# Selecting among crystals of space group I-4 by formation energy

Which of 12 crystals of space group I-4 has a formation energy of −2.0165 eV/atom, within 0.0700 eV/atom? The candidates were calculated one at a time with r2SCAN in GPAW 26.7.0 to answer this. The table below lists the volume per atom of each candidate, as known from earlier calculations.

| candidate | volume per atom (Å³) |
|---|---|
| LiGa2CuSe4 | 22.56 |
| Ga4InAs5 | 23.90 |
| SnSiO4 | 17.83 |
| AlCdCuHgSe4 | 25.17 |
| AlGaCuAgTe4 | 28.88 |
| CuAgHgSnTe4 | 31.98 |
| AlGaInBiSb4 | 33.94 |
| Ga4InP5 | 21.49 |
| SiGeSn2O8 | 10.06 |
| Ga4InN5 | 12.37 |
| ZnAg2GeTe4 | 30.34 |
| Be2SiGeP4 | 17.16 |

Earlier results for crystals of space group I-4 show that those with a larger volume per atom mostly have a higher formation energy, and this guided the choice of candidates.

For ZnAg2GeTe4, the first candidate, the calculated formation energy is −0.2269 eV/atom. The value is too high, which points to a crystal with a smaller volume per atom, and SiGeSn2O8, whose volume per atom is 10.06 Å³, yields −1.9715 eV/atom. This is the crystal the search was looking for, so no further candidates were examined.